## Sb2Te2Se (R-3m): adjusting the share of Sb replaced by Bi to reach a set volume per atom

Using VASP and rev-vdW-DF2, we search for the share of Sb replaced by Bi at which Sb2Te2Se (R-3m) reaches a volume per atom of 32.2 Å³ within 0.1 Å³. Calculations are available only at the following settings: 0, 25, 50, 75 and 100 %.

The first run, at 0 %, gives 30.9 Å³. Our first choice was an extreme setting, and it produced a value that is too low. Only one side of the range is left to search. Running 50 % gives 31.9 Å³. Next, a straight line through the two latest points suggests about 65 %. The nearest available choice, 75 %, yields 32.4 Å³. Between the neighbouring settings 50 % and 75 % lies the target, 32.2 Å³, but neither result is within the tolerance. The search therefore ends without a match. The closest is 75 %, giving 32.4 Å³. Interpolating in a straight line gives about 65 %.

Gathered in one place, the runs of this exercise are listed below in the sequence in which they were made.

| share replaced (%) | volume per atom (Å³) |
|---|---|
| 0 | 30.9 |
| 50 | 31.9 |
| 75 | 32.4 |